Finding which of the 11 crystals that contain cobalt has a density of states near the Fermi level of 0.856 states/eV per atom, within 0.050 states/eV per atom, meant calculating the candidates one after the other, which I did with PW91 in VASP 6.6.1. Before these calculations, the structures were relaxed with PBEsol. Below is a table of the candidates with their mean atomic mass, known in advance.

```
candidate   structure  mean atomic mass (u)
CaCoAgAs2       I-4m2                    71
CoCu3            Cmmm                    62
Co5Ir3           Cmm2                   109
CoNi3Si3Ge         Pm                    49
Co3Ag3Sb2        P4mm                    93
CoNiSi4          R-3m                    38
ZrCo2Si2       I4/mmm                    53
FeCo          WC type                    57
TiCoMo           Ima2                    68
FeCoB2         P2_1/m                    34
CoCu2Ag            P2                    73
```

The choice was guided by earlier results for crystals that contain cobalt, where those with a higher mean atomic mass mostly also have a higher density of states near the Fermi level. For Co3Ag3Sb2, the first one I calculated, the result was 1.008 states/eV per atom. To bring the value down, the next candidate needed a lower mean atomic mass, so I took CaCoAgAs2 (71 u), which gave 0.747 states/eV per atom. A straight line through the last two results puts the target at a mean atomic mass of about 80 u. Of the crystals left, CoCu2Ag comes nearest, at 73 u, and it gave 0.832 states/eV per atom. That matches 0.856 states/eV per atom, so this crystal is the one the search was after.